At which pressure does the density of Ru (hcp) reach 12.82 g/cm³, within 0.01 g/cm³? We answer this with calculations using PBEsol in VASP. Runs are available at 0, 2, 4 and 6 GPa and at no other settings.

A first calculation at 0 GPa yields 12.61 g/cm³. It helps to recall that pressure raises the density. With the value too low, this points us toward 2 GPa, which gives 12.68 g/cm³.

Drawing a straight line through the last two results, we expect the target near 6.0 GPa. We run at 6 GPa, the closest setting we can use, and get 12.82 g/cm³. This is within the tolerance of the target, so the search ends here after three runs.